Search over share of Zn replaced by Cd for a chosen mean nearest-neighbour distance of Mg2Zn3O5 (Imm2)

This search looks for the share of Zn replaced by Cd at which the mean nearest-neighbour distance of Mg2Zn3O5 (Imm2) equals 2.0681 Å within 0.0040 Å. Each run is a SevenNet-0 calculation in SevenNet 0.13.0. The available settings are 0, 33.3, 66.7 and 100 %. I cannot run the calculation at any other value.

At 66.7 %, the first calculation yields 2.0442 Å. Since the result is too low and one point does not show the direction, I add a run at 0 %. It yields 1.9958 Å. From the last two runs, a linear estimate gives roughly 100 %. I use 100 %, as close as the settings allow, and get 2.0707 Å. This result is close enough to the target of 2.0681 Å, and I end the search after three runs.

For reference, here are all the runs from this workflow in the order in which they were carried out.

| share replaced (%) | mean nearest-neighbour distance (Å) |
|---|---|
| 66.7 | 2.0442 |
| 0 | 1.9958 |
| 100 | 2.0707 |